# The substitution energy as a criterion for choosing among lead-doped crystals

This section searches 12 lead-doped crystals for a substitution energy of 2.5 eV, with a tolerance of 0.3 eV. The calculations use PBEsol in the unnamed plane-wave code and proceed candidate by candidate.

Previous calculations supply the distance to the site's neighbours for all candidates. They are listed below.

| candidate | crystal structure | defect | mean distance to neighbours (Å) |
|---|---|---|---|
| GeSe | – | Pb-doped, sheet, cell of 32 atoms | 2.854 |
| Sc2Al2InN5 | R3m | Pb-doped, cell of 40 atoms | 2.316 |
| ThNi2Ge2 | I4/mmm | Pb-doped, +0.75% biaxial strain in the (001) plane, cell of 25 atoms | 2.655 |
| ScTaO4 | P2/c | Pb-doped, cell of 24 atoms | 2.284 |
| Ta3NbC4 | Cmmm | Pb-doped, cell of 32 atoms | 2.323 |
| Ag6Au7 | R-3m | Pb-doped, cell of 52 atoms | 3.259 |
| InAgO2 | R-3m | Pb-doped, cell of 28 atoms | 2.273 |
| Ni4Si3Ge | R3 | Pb-doped, cell of 32 atoms | 2.621 |
| PtN2 | Pa-3 | Pb-doped, cell of 48 atoms | 2.217 |
| MgSi | P-1 | Pb-doped, cell of 36 atoms | 3.001 |
| InPd3 | I4/mmm | Pb-doped, cell of 32 atoms | 2.840 |
| Cu3PSe4 | Pmn2_1 | Pb-doped, cell of 32 atoms | 2.921 |

Among lead-doped crystals, a larger distance to the site's neighbours has in earlier results mostly gone together with a lower substitution energy. The search draws on this tendency. We begin with Pb-doped Ta3NbC4, which gives 8.0 eV. Too high a result points to a crystal with a larger distance to the site's neighbours. The choice is Pb-doped MgSi, with 3.001 Å. It yields 1.0 eV. Through the two latest results we draw a straight line, which meets the target near a distance to the site's neighbours of 2.856 Å. We take Pb-doped GeSe, with 2.854 Å, and obtain -0.3 eV. Against the rule of thumb, Pb-doped GeSe lies further from the target than before. The distance to the site's neighbours is therefore not the only influence. The search goes on. Since the value is too low, the next candidate should have a smaller distance to the site's neighbours. For Pb-doped Ni4Si3Ge (2.621 Å), the result is 2.2 eV. With 2.2 eV, Pb-doped Ni4Si3Ge lies within the tolerance. The search ends after four runs.